### A chosen ionisation energy sought among films that contain tin

Calculations with PBEsol in VASP, one candidate at a time, look for an ionisation energy of 5.52 eV within 0.04 eV among 10 films that contain tin.

From previous calculations, the candidates have the following band gaps:

\begin{tabular}{lrrr}
\hline
candidate & crystal structure & film & band gap (eV) \\
\hline
CdSnAs2(110) & I-42d & 6.5 Å & 0.250 \\
Ca2SnO4(100) & Pbam & 8.6 Å & 1.746 \\
BaAg2SnSe4(010) & I222 & 7.4 Å & 1.319 \\
GeSnN2(010) & Ima2 & 7.7 Å & 1.235 \\
Sc2SnO5(001) & Cmcm & 5.2 Å & 2.908 \\
SnTe(001) & rock salt & 15.7 Å & 0.222 \\
Sn2Pb3Te4Se(100) & I4mm & 4.5 Å & 0.936 \\
Na2CdSnTe4(100) & I-42m & 8.2 Å & 1.076 \\
SnF2(111) & fluorite & 6.7 Å & 3.806 \\
GeSnPbC(11-20) & P3m1 & 4.0 Å & 0.434 \\
\hline
\end{tabular}

The search is guided by earlier results for films that contain tin: where the band gap is larger, the ionisation energy is mostly higher as well.

1. For GeSnN2(010), the first candidate, ionisation energy is 4.74 eV.
2. Since the target is undershot, the next candidate is SnF2(111), whose band gap is larger at 3.806 eV, and it returns 5.51 eV.

Match found after two runs: this crystal meets 5.52 eV within tolerance.